At what share of Cu replaced by Pd does the volume per atom of CuRh (WC type) reach 13.77 Å³, within 0.07 Å³? Calculations with PBE in Quantum ESPRESSO 7.5 answer the question. The calculations could be run only at 0, 33.3, 66.7 and 100 %.

At 0 %, the first calculation yields 13.28 Å³.

The first run sat at one end of the range of settings, and its result came out too low. That leaves settings on one side only. The next run, at 33.3 %, gives 13.81 Å³.

That is within the tolerance, so the search ends here.

Interpolating between the calculated points gives about 30.8 % for exactly 13.77 Å³.